The density of states near the Fermi level of 10 crystals that contain hafnium is to be calculated with PBEsol in VASP, one candidate at a time, until one meets 0.64 states/eV per atom within 0.01 states/eV per atom.

The mean nearest-neighbour distance of each candidate is known from earlier calculations and is listed in the following table.

| candidate | structure | mean nearest-neighbour distance (Å) |
|---|---|---|
| HfNbPb2O6 | P4mm | 2.137 |
| ZrHf2C3 | P-3m1 | 2.309 |
| ZrHfSiSe6 | P3m1 | 2.643 |
| Hf2Al3Ni | R-3m | 2.666 |
| Hf2TiN3 | I4/mmm | 2.167 |
| HfVMo2N4 | Pmm2 | 2.106 |
| HfVSe4 | Cmmm | 2.498 |
| HfNb2CrC4 | R3m | 2.179 |
| HfTa2MoC4 | Pmm2 | 2.211 |
| Hf2Nb3CN4 | Immm | 2.202 |

Previous results for crystals that contain hafnium suggest that their density of states near the Fermi level mostly rises with the mean nearest-neighbour distance, being higher where the mean nearest-neighbour distance is larger. This relation guided which candidates were tried. For the first candidate, HfNbPb2O6, the calculation gives 0.45 states/eV per atom. With the result too low, the search moves to ZrHf2C3, whose mean nearest-neighbour distance of 2.309 Å is larger, and obtains 0.14 states/eV per atom. Against the rule of thumb, the step to ZrHf2C3 moved the result away from the target. The mean nearest-neighbour distance is therefore not all that matters, and we carry on. Since the result lies below the target, we turn to a crystal with a larger mean nearest-neighbour distance, namely Hf2Al3Ni (2.666 Å), which yields 0.89 states/eV per atom. Following a linear estimate of about 2.547 Å for the mean nearest-neighbour distance, we choose HfVSe4, the closest remaining candidate at 2.498 Å, and obtain 0.65 states/eV per atom. Since this result lies within the tolerance, the crystal is the one sought, and no further candidates were needed.